The question is which of 11 crystals of three elements has an elastic constant C11 of 230 GPa, to within 10 GPa. We answer it with PBEsol calculations in VASP, one candidate at a time.

Earlier calculations report the mean nearest-neighbour distance of all candidates, and the table below summarises these values.

```
candidate	structure	mean nearest-neighbour distance (Å)
Sc2GeTe	R-3m	2.77
Cs2PtGe2	P-3m1	2.80
In5As4P	I-4m2	2.61
AlIn2N3	P-3m1	2.20
ZrCdO3	R3c	2.09
CoMoSi	half-Heusler	2.38
K3BrCl2	I4/mmm	3.13
CaFe2As2	I4/mmm	2.45
Cs4HgP2	R-3m	3.05
K2HgO2	I4/mmm	2.24
Cd3HgS4	P-43m	2.53
```

For crystals of three elements, earlier results link a larger mean nearest-neighbour distance to a lower elastic constant C11 in most cases, which directs the search. The first candidate, CoMoSi, gives 337 GPa. This is too high, so we turn to a crystal with a larger mean nearest-neighbour distance: In5As4P, with 2.61 Å, gives 100 GPa. The straight line through the last two results meets the target at a mean nearest-neighbour distance of about 2.48 Å, so CaFe2As2, with 2.45 Å, comes next. It gives 228 GPa. This crystal therefore matches the target of 230 GPa, and the search stops after three runs.